We have 14 crystals of space group P3m1, and we want to find one with a minimum direct gap of 1.27 eV, within 0.10 eV. The minimum direct gap is calculated with LDA in GPAW, one candidate at a time. The following table gives one value per candidate: its formation energy, as found in earlier calculations.

<table>
<tr><th>candidate</th><th>formation energy (eV/atom)</th></tr>
<tr><td>Cd2SeS</td><td>-0.61</td></tr>
<tr><td>W2TeSe2S</td><td>-0.56</td></tr>
<tr><td>Si2Ge</td><td>0.02</td></tr>
<tr><td>Al5BN6</td><td>-1.49</td></tr>
<tr><td>ZnBeHgS3</td><td>-0.70</td></tr>
<tr><td>MgCd2Te3</td><td>-0.52</td></tr>
<tr><td>Mg3ZnS4</td><td>-1.35</td></tr>
<tr><td>Ga4As3P</td><td>-0.32</td></tr>
<tr><td>LaScO3</td><td>-3.68</td></tr>
<tr><td>MgZn3O4</td><td>-2.01</td></tr>
<tr><td>Ca2Zn2SeS3</td><td>-1.29</td></tr>
<tr><td>Si3GeO8</td><td>-2.66</td></tr>
<tr><td>ZrSi5C6</td><td>-0.12</td></tr>
<tr><td>AlBP2</td><td>-0.22</td></tr>
</table>

Let us use what is already known about crystals of space group P3m1. For these crystals, earlier results show that a higher formation energy mostly comes with a smaller minimum direct gap, and this helps us decide which candidate to try.

The first candidate is Mg3ZnS4. Its minimum direct gap comes out as 2.66 eV. The result is above the target. Moving to a higher formation energy leads to AlBP2, whose formation energy is -0.22 eV/atom. The calculation gives 1.31 eV. This matches the target of 1.27 eV, so this crystal is the one we were looking for. The search took two runs.